Which of these 13 crystals of space group R3m that contain tellurium has a minimum direct gap of 0.528 eV, to within 0.040 eV? To find out, we calculate the minimum direct gap for one candidate at a time, using PBE+D3(BJ) in GPAW.

For each candidate, the formation energy is already known from earlier calculations. The table that follows lists them.

```
candidate	formation energy (eV/atom)
MgSnTeSe	-0.3694
InSbTeSe2	-0.2970
SbAsTe2S	-0.1496
Sc2TeSeS	-1.6037
K4PbTeC	0.0693
SbAsTeSe2	-0.1177
ZnSnTe2	-0.1977
HgPbTeSe	-0.0968
WTeSe	-0.2952
CdPbTeSe	-0.1807
Bi2TeSeO	-0.4948
YBiTe3	-0.8042
ScInTeSe2	-0.9457
```

Earlier results for crystals of space group R3m that contain tellurium show that those with a higher formation energy mostly have a smaller minimum direct gap. We can use this to guide our choice among the candidates.

To begin, we calculate SbAsTeSe2 and obtain a minimum direct gap of 0.274 eV. Since the value is too low, a crystal with a lower formation energy is chosen next. This is MgSnTeSe, with −0.3694 eV/atom, and it gives 0.555 eV. That is within the tolerance, which means we have found the crystal we wanted.